Goal: a volume per atom of 26.1 Å³ (within 0.1 Å³) for Zn2TeSe (R3m), to be reached by adjusting the biaxial strain in the (0001) plane. All runs used Stillinger-Weber in LAMMPS. Only the settings 0, +0.5, +1 and +1.5 % were available for runs.

A first calculation at 0 % gave 25.6 Å³. Since the value was too low and stretching a crystal usually gives it more volume, the setting was moved to +1 %. That run gave 25.9 Å³.

A straight line through the last two runs reached the target at about +1.67 %. The nearest available setting was +1.5 %, which gave 26.1 Å³. This result was close enough to the target of 26.1 Å³, within the tolerance, and the search was finished.